**Selecting by band gap among crystals of space group Pnma**

I sought, among 15 crystals of space group Pnma, a crystal with a band gap of 4.75 eV within 0.20 eV. The band gap was computed with PBE+D3(BJ) in GPAW, one candidate at a time.

Earlier calculations provide the formation energy of every candidate, and I collect them here.

| candidate | formation energy (eV/atom) |
|---|---|
| CuPS2 | −0.1913 |
| P2Se3 | 0.0175 |
| CuSbS2 | −0.3416 |
| SbSBr | −0.6346 |
| BiSBr | −0.7473 |
| MoAsI | −0.0777 |
| AsSI | −0.3771 |
| SbSI | −0.5563 |
| BiSbS3 | −0.4539 |
| SbSeI | −0.4835 |
| MoTeSe | −0.3849 |
| BaCl2 | −2.7551 |
| AsPO4 | −1.6946 |
| CuBiS2 | −0.3720 |
| As2S3 | −0.2150 |

My choice is guided by earlier results for crystals of space group Pnma, in which those with a higher formation energy mostly show a smaller band gap.

The search starts with BaCl2. Its band gap is 5.04 eV.

Too high. The next choice is therefore AsPO4, with a higher formation energy of −1.6946 eV/atom. Its result is 4.63 eV.

I stop here, since this crystal meets the target of 4.75 eV.